The goal is a maximum zone-centre phonon frequency without LO shift of 259.49 cm⁻¹, within 10.00 cm⁻¹, among 15 crystals of two elements. We calculate candidates one by one with HSE06 in the unnamed plane-wave code.

The table below lists the bulk modulus of each candidate from earlier calculations.

```
candidate     structure  bulk modulus (GPa)
Al3Co2            P-3m1                 156
In2Ni            P4/mmm                  89
Ti3N             P6_322                 181
Zn2Sn      antifluorite                  53
Cd2Si      antifluorite                  59
Pd3Se2              R32                  94
TiCu2            P6/mmm                 137
Nb2Ru            I4/mmm                 240
VMo3              Fm-3m                 272
Ta3In            P4/mmm                 171
Y2O3              P-3m1                 151
Cu2Mo            P6/mmm                 192
Ta3Pt             Pm-3n                 244
Ta3Pd             Pm-3n                 222
Zn2Ge      antifluorite                  68
```

Earlier results for crystals of two elements show that those with a higher bulk modulus mostly have a higher maximum zone-centre phonon frequency without LO shift. We use this to guide the choice. For Ta3Pt, the first candidate, we get 272.02 cm⁻¹. Since the value is too high, we try Nb2Ru, which has a lower bulk modulus (240 GPa). It gives 280.20 cm⁻¹. The result for Nb2Ru moves away from the target, against the rule of thumb, so the bulk modulus does not decide everything. We need a lower result, so we take Cu2Mo, with a lower bulk modulus of 192 GPa. The calculation gives 254.65 cm⁻¹. This crystal meets the target of 259.49 cm⁻¹, so the search ends after three runs.